**Locating a crystal with a set Fermi velocity among crystals of the CsCl type**

Among 11 crystals of the CsCl type, a Fermi velocity of 4.577 ×10⁵ m/s, within 0.100 ×10⁵ m/s, is sought. Each candidate is calculated in turn with PBEsol in SIESTA. The mean nearest-neighbour distance of each candidate, known from earlier calculations, is listed below.

| candidate | mean nearest-neighbour distance (Å) |
|---|---|
| SrMg | 3.5754 |
| NiPd | 2.5410 |
| TiW | 2.7254 |
| FeMo | 2.5796 |
| YCu | 2.9435 |
| YAg | 3.0900 |
| TiMo | 2.7152 |
| GaCo | 2.4718 |
| LiHg | 2.7722 |
| YAu | 3.0572 |
| VFe | 2.4653 |

For crystals of the CsCl type, earlier results link a larger mean nearest-neighbour distance to a higher Fermi velocity in most cases. The choice follows this rule.

1. The search starts with YCu, which gives 6.011 ×10⁵ m/s.
2. The value lies above the target, so LiHg is chosen for its smaller mean nearest-neighbour distance, 2.7722 Å. It yields 12.524 ×10⁵ m/s.
3. Against the rule of thumb, LiHg moved the result away from the target. The mean nearest-neighbour distance does not decide alone. With the result above the target, we chose VFe, which had a smaller mean nearest-neighbour distance at 2.4653 Å, and got 2.933 ×10⁵ m/s.
4. The last two results, joined by a straight line, suggest a mean nearest-neighbour distance of about 2.5179 Å. The nearest candidate still available is NiPd at 2.5410 Å. It gives 2.759 ×10⁵ m/s.
5. The rule of thumb fails for NiPd, whose result lies further from the target. The mean nearest-neighbour distance is not the only factor. Since the result is too low, TiW comes next. Its mean nearest-neighbour distance of 2.7254 Å is larger. The calculation gives 4.610 ×10⁵ m/s.

This meets the target within the tolerance, so the search ends here with this crystal.